Using rigid-ion Morse in LAMMPS, we search for the share of Ba replaced by Ca that gives BaTiO3 (cubic perovskite) a density of 4.53 g/cm³, within 0.10 g/cm³. At settings other than 0, 25, 50, 75 and 100 %, no runs could be done.

A first run at 50 % results in 5.06 g/cm³. This is too high, and one run does not show which way to go, so a second run is made at 75 %. It gives 4.53 g/cm³. The result lies close enough to 4.53 g/cm³ to count as a match, and the search stopped here.